# The strain along [111] under uniaxial stress at which InTe (rock salt) reaches a given volume per atom

This part of the data set asks at which strain along [111] under uniaxial stress the volume per atom of InTe (rock salt) reaches 29.030 Å³, within 0.020 Å³. The answer comes from calculations with PBEsol in GPAW 26.7.0. The data set contains runs for -2.4, -1.2, 0, +1.2 and +2.4 %, and for no other settings.

The first setting tried is 0 %, and the result is 28.941 Å³.

The current value is too low, and stretching a crystal usually gives it more volume. The search therefore moves to +1.2 %, which gives 29.034 Å³.

This meets the target of 29.030 Å³ within the tolerance. The search took two runs in total.

If one interpolates between the runs, a value of exactly 29.030 Å³ corresponds to about +1.15 %.